We want a crystal with an electronic permittivity of 4.825, within 0.200, from a list of 9 crystals of three elements. Method: PBEsol, program: VASP, one candidate per run.

Below is the minimum direct gap per candidate, as found in earlier calculations.

```json
[
  {"candidate": "TiZnO3 (R3c)", "minimum direct gap (eV)": 2.9},
  {"candidate": "K2MgH4 (I4/mmm)", "minimum direct gap (eV)": 3.7},
  {"candidate": "GaNO4 (I-4)", "minimum direct gap (eV)": 5.0},
  {"candidate": "AlBP2 (R3m)", "minimum direct gap (eV)": 1.5},
  {"candidate": "Si5CN8 (F-43m)", "minimum direct gap (eV)": 2.0},
  {"candidate": "RbNbO3 (Amm2)", "minimum direct gap (eV)": 2.9},
  {"candidate": "Mg4TeS3 (Cm)", "minimum direct gap (eV)": 1.9},
  {"candidate": "ZnBe3Te4 (R3m)", "minimum direct gap (eV)": 2.4},
  {"candidate": "TaAlO4 (Pbcn)", "minimum direct gap (eV)": 3.4}
]
```

Among crystals of three elements, a larger minimum direct gap mostly goes with a lower electronic permittivity in earlier results. We use that to guide the choice.

First candidate: Si5CN8, with an electronic permittivity of 5.615.

The last result is above the target, so the search moves to a larger minimum direct gap. ZnBe3Te4, with 2.4 eV, gives 7.864.

That went the wrong way for ZnBe3Te4. Minimum direct gap clearly isn't the whole story, but the search goes on. Since the value exceeds the target, the next candidate is TaAlO4, whose minimum direct gap is larger at 3.4 eV. Its result is 4.949.

So this crystal is the one the search was after. Done after three runs.